Using PET-OMAD-S in UPET, we looked for the share of Si replaced by Al at which the lattice parameter a of HfTiSi4 (Amm2) equals 3.607 Å to within 0.001 Å. The calculations can only be carried out at 0, 5, 12.5 and 25 %, so the answer has to come from among these settings.

A first run at 0 % comes out at 3.601 Å.

Since the extreme setting we began with gave a value that was too low, the search could only proceed in one direction. Running 12.5 % next gave 3.613 Å.

A straight line through the last two runs reaches the target at about 6.3 %. The nearest available setting is 5 %, and it gives 3.607 Å.

With that, the result sits within the tolerance of the target, and the search closes after three runs.